Finding the right change in volume per atom among point defects in crystals that contain nitrogen

We search 9 point defects in crystals that contain nitrogen for a change in volume per atom of 1.7 %, within 0.1 %, calculating one candidate after another with PBE+D3(BJ) as implemented in Quantum ESPRESSO.

For reference, the following table lists the distance to the site's neighbours of each candidate, taken from earlier calculations.

| candidate | crystal structure | defect | mean distance to neighbours (Å) |
|---|---|---|---|
| Ca3BiN | Pm-3m | 25% Sn | 3.3996 |
| AlBPN | P-6m2 | C-doped, cell of 48 atoms | 1.9273 |
| GaBPN | P-6m2 | S-doped, cell of 36 atoms | 2.2321 |
| Al2PN | R3m | Si-doped, cell of 28 atoms | 2.3842 |
| Al2GaB3P3N3 | P-62m | Pb-doped, cell of 36 atoms | 2.0995 |
| AlBN2 | Cm | Hg-doped, cell of 36 atoms | 2.1636 |
| Si3N4 | I-43d | 12.5% O | 1.8143 |
| MgSe3N | R-3 | 25% O | 2.0319 |
| AlN | wurtzite | 25% C, −0.5% biaxial strain in the (0001) plane | 1.9943 |

Earlier results for point defects in crystals that contain nitrogen show that those with a larger distance to the site's neighbours mostly have a smaller change in volume per atom, which helps guide the choice here.

First up is Si-doped Al2PN, which gives -2.3 %. With the result below the target, we try C-doped AlBPN, whose distance to the site's neighbours of 1.9273 Å is smaller. Its result is 0.1 %. The value falls short, so we move to Si3N4 with 12.5% O, with a smaller distance to the site's neighbours of 1.8143 Å, and obtain 1.7 %. That settles it: this is the crystal the search set out to find.